Search over 11 crystals of space group Cmcm for a maximum zone-centre phonon frequency without LO shift of 500.7 cm⁻¹, to within 30.0 cm⁻¹. Calculations: MACE-MPA-0+D3(BJ) in MACE 0.3.16, one crystal at a time.

The candidates and their bulk moduli, known from earlier runs:

| candidate | bulk modulus (GPa) |
|---|---|
| MgAgPO4 | 113 |
| SiPbO3 | 123 |
| SnPbO3 | 87 |
| PbGeO3 | 113 |
| SrAgPO4 | 85 |
| CdAgPO4 | 105 |
| CuAgSe | 44 |
| Lu3NbO7 | 165 |
| LiAgS | 30 |
| CaAgPO4 | 97 |
| CsAgO | 24 |

Earlier results for crystals of space group Cmcm show that those with a higher bulk modulus mostly have a higher maximum zone-centre phonon frequency without LO shift. Used this to choose the next candidate.

1. Run 1: SiPbO3, with a maximum zone-centre phonon frequency without LO shift of 713.8 cm⁻¹.
2. The value is too high, so the next pick has a lower bulk modulus. CaAgPO4, with 97 GPa, gives 1028.3 cm⁻¹.
3. This went the wrong way. CaAgPO4 does not follow the rule, so there is more to it than the bulk modulus. Search continues. Since the last result is too high, tried CsAgO (a lower bulk modulus, 24 GPa) and got 499.7 cm⁻¹.

Match found: this is the crystal that was looked for. Search closed.